Runs with LDA in Quantum ESPRESSO 7.5 are used to pin down the share of Si replaced by Ge at which the density of SiC (zinc blende) equals 4.8 g/cm³, to within 0.1 g/cm³. Only 0, 25, 50, 75 and 100 % are on offer as run settings.

Starting at 0 %, the result is 3.3 g/cm³. Value too low on the first run, at the limit of the range. With only one side left to try, 25 % is the obvious next step. It returns 4.1 g/cm³. On a straight line through the last two results, the target would lie at about 47 %. The nearest setting to hand is 50 %. It gives 4.8 g/cm³. That is within the tolerance of the target, so the search stops here after three runs.